## Picking out one of the crystals that contain sulfur by its volume per atom

Here 12 crystals that contain sulfur are screened for a volume per atom of 21.313 Å³, with a tolerance of 0.200 Å³, by calculating one candidate after the other with rev-vdW-DF2 in Quantum ESPRESSO. The mean atomic mass, known beforehand for all candidates, is given in the table below.

| candidate | mean atomic mass (u) |
|---|---|
| RhSBr (Pmmn) | 72 |
| WMoTe2S2 (Cm) | 100 |
| MoTeS (P6_3mc) | 85 |
| WMoTe3S (Imm2) | 116 |
| Zr3Hf2Se3S7 (P3m1) | 73 |
| Mo2Te2SeS (P3m1) | 93 |
| ZrMo3S8 (P-6m2) | 53 |
| W4Te7S (P3m1) | 138 |
| HgS (P3_221) | 116 |
| Sb2S3 (P-3m1) | 68 |
| Fe2SeS (P4mm) | 56 |
| HfPtSe2S2 (Cm) | 99 |

For crystals that contain sulfur, earlier results show that the volume per atom is mostly larger where the mean atomic mass is higher, so the search follows that trend.

The first candidate is Mo2Te2SeS, and its volume per atom comes out at 22.092 Å³.

The result is too high, so a crystal whose mean atomic mass is lower comes next. That is MoTeS (85 u), which gives 21.238 Å³.

This is the one we were after, which ends the search after two runs.